Finding the pressure that gives In4I2BrCl (Cm) a chosen band gap

This section follows a search for the pressure at which the band gap of In4I2BrCl (Cm) equals 0.807 eV within 0.010 eV, using PBEsol in FLEUR. We cannot choose the setting freely, because runs are possible only at 0, 0.5, 1 and 1.5 GPa.

We start at 1.5 GPa and obtain 0.662 eV.

Since the first run, made at the end of the range, gave a value that was too low, every setting that could raise it lies on the same side. We take 1 GPa next and find 0.732 eV.

Drawing a straight line through the last two results, we expect the target near 0.46 GPa. We run the closest available setting, 0.5 GPa, and obtain 0.809 eV.

This agrees with the target within the tolerance, which concludes the search.